Calculations with PBEsol in VASP 6.6.1 were run on one candidate at a time to find which of 12 elemental crystals had a density of states at the Fermi level of 0.55 states/eV per atom, within 0.05 states/eV per atom.

For each candidate, volume per atom was available from earlier calculations and is shown here.

| candidate | structure | volume per atom (Å³) |
|---|---|---|
| Ru | fcc | 13.4 |
| Nb | fcc | 18.1 |
| Ni | Cmcm | 10.9 |
| Au | bcc | 17.0 |
| Ti | hcp | 16.7 |
| Mn | hcp | 10.3 |
| Ni | bcc | 10.4 |
| Ge | Pm-3m | 19.0 |
| Bi | Pm-3m | 33.4 |
| Sb | Pm-3m | 28.7 |
| Hf | fcc | 21.5 |
| Ti | fcc | 16.6 |

Candidates were picked using a trend seen in earlier results for elemental crystals, where those with a larger volume per atom mostly showed a lower density of states at the Fermi level.

Ru was calculated first and gave 1.05 states/eV per atom.

To bring the value down toward the target, Hf was taken next for its larger volume per atom of 21.5 Å³. The result was 1.41 states/eV per atom.

Hf went against the expected trend, moving the result away from the target. Since volume per atom did not account for this alone, the search continued. Since the last result exceeded the target, Bi was tried next, as its volume per atom of 33.4 Å³ was larger. It gave 0.56 states/eV per atom.

With a result within the tolerance around the target of 0.55 states/eV per atom, this crystal was taken as the match after three runs.